Using Quantum ESPRESSO at the PBEsol level, we looked for a crystal among 10 crystals that contain lanthanum whose c-axis thermal expansion coefficient at 300 K is 21.17 ×10⁻⁶/K, within 0.70 ×10⁻⁶/K, one calculation at a time.

From earlier calculations, the candidates have the following Debye temperatures:

<table>
<tr><th>candidate</th><th>structure</th><th>elastic Debye temperature (K)</th></tr>
<tr><td>CsLaS2</td><td>R-3m</td><td>233</td></tr>
<tr><td>LaYO3</td><td>P-6m2</td><td>352</td></tr>
<tr><td>RbLaO2</td><td>R-3m</td><td>319</td></tr>
<tr><td>KLaO2</td><td>R-3m</td><td>356</td></tr>
<tr><td>La2SO2</td><td>P-3m1</td><td>373</td></tr>
<tr><td>LaHg2</td><td>P6/mmm</td><td>179</td></tr>
<tr><td>LaScO3</td><td>P-6m2</td><td>378</td></tr>
<tr><td>RbLaS2</td><td>R-3m</td><td>256</td></tr>
<tr><td>LaAlSi</td><td>I4_1md</td><td>410</td></tr>
<tr><td>La2O3</td><td>P-3m1</td><td>338</td></tr>
</table>

The choice is guided by earlier results for crystals that contain lanthanum: in these, a higher Debye temperature usually comes with a smaller c-axis thermal expansion coefficient at 300 K. First up is LaYO3: its c-axis thermal expansion coefficient at 300 K comes out at 5.72 ×10⁻⁶/K. The result is below the target, so we moved to RbLaS2, whose Debye temperature is lower at 256 K. It gives 23.19 ×10⁻⁶/K. The value is too high, so the next candidate, RbLaO2, has a higher Debye temperature (319 K). It yields 20.99 ×10⁻⁶/K. That identifies the crystal sought, and no further candidates are needed.